Selection of a crystal with a given mean nearest-neighbour distance from crystals of space group R3 that contain germanium

The task is to find, among 15 crystals of space group R3 that contain germanium, one whose mean nearest-neighbour distance equals 2.38 Å within 0.02 Å. Each candidate is calculated in turn with Quantum ESPRESSO at the PBEsol level.

The following table gives the mean atomic mass, already known, for every candidate.

```
candidate	mean atomic mass (u)
Mg4Si3GeSe12	60
Co4Si3Ge	49
Ba2SrAl3Ge3H3	55
Mg2GeSnSe6	71
Cu2GeSnO6	41
GaCo4Ge3	65
Mg2SiGeO6	25
MgZnGeSnO6	38
AlCo4Ge3	60
Mg2TiGeO6	27
Ru4Si3Ge	70
Si7Ge	34
Cd2Ge2N3Cl3	52
InCo4Ge3	71
MgCdGeSnO6	42
```

Among crystals of space group R3 that contain germanium, those with a higher mean atomic mass have mostly been found to have a larger mean nearest-neighbour distance as well. The choice is guided accordingly.

The first candidate is Co4Si3Ge, and its mean nearest-neighbour distance comes out as 2.31 Å. Too low a value calls for a higher mean atomic mass, and Ba2SrAl3Ge3H3, with 55 u, is calculated next, yielding 2.14 Å. With Ba2SrAl3Ge3H3, the distance to the target increases, so the mean atomic mass cannot be the only relevant quantity. The search is carried on. As the value lies below the target, Mg2GeSnSe6 is selected, having a higher mean atomic mass of 71 u. It gives 2.60 Å. A straight line through the last two results puts the target at a mean atomic mass of about 63 u. Of the remaining candidates, GaCo4Ge3 comes nearest (65 u) and gives 2.35 Å. By a straight line through the last two points, the target lies near a mean atomic mass of 66 u. Ru4Si3Ge, with 70 u, comes closest and gives 2.39 Å. The search is ended here, since this crystal is the one sought. It was found after five runs.